## Strain along [1-100] under uniaxial stress required for a target volume per atom in MoTeS (R3m)

Calculations with rVV10, carried out in the unnamed code, were used to determine the strain along [1-100] under uniaxial stress at which the volume per atom of MoTeS (R3m) equals 21.96 Å³ within 0.02 Å³. The search is restricted to the computed settings, namely -1, 0, +1 and +2 %.

A first calculation at -1 % gives 21.85 Å³. As stretching a crystal usually gives it more volume, and the value obtained so far was too low, the search continued with 0 %. The result was 21.96 Å³. The result is close enough to 21.96 Å³, so no further runs are needed. The search took two runs.